Here is how I searched 8 crystals of space group C2/m for an effective hole mass of 0.870 mₑ, within 0.050 mₑ. The runs used MS2 in VASP, one candidate at a time. I didn't relax the structures with the method used here. They had been relaxed with PBEsol beforehand. Here is the band gap of each candidate from earlier calculations.

```
candidate    band gap (eV)
Hf3GeO8                2.7
Si3GeO8                4.5
NaIn2AgS4              1.3
GeSn3O8                1.3
Ba2LaAg5Te6            0.9
Sc2O3                  4.2
Zr3GeO8                2.6
Ba2LaAg5S6             1.4
```

Earlier results help here. For crystals of space group C2/m, those with a larger band gap mostly show a larger effective hole mass. So the band gap guides the search.

1. Zr3GeO8 came first, with a result of 2.037 mₑ.
2. Too high. Next was Ba2LaAg5Te6, with a smaller band gap of 0.9 eV. The result was 0.380 mₑ.
3. The last two results, on a straight line, call for a band gap near 1.4 eV. Among the remaining crystals, Ba2LaAg5S6 is closest with 1.4 eV. Its result was 0.863 mₑ.

That matches 0.870 mₑ within the tolerance. This is the one. It took three runs.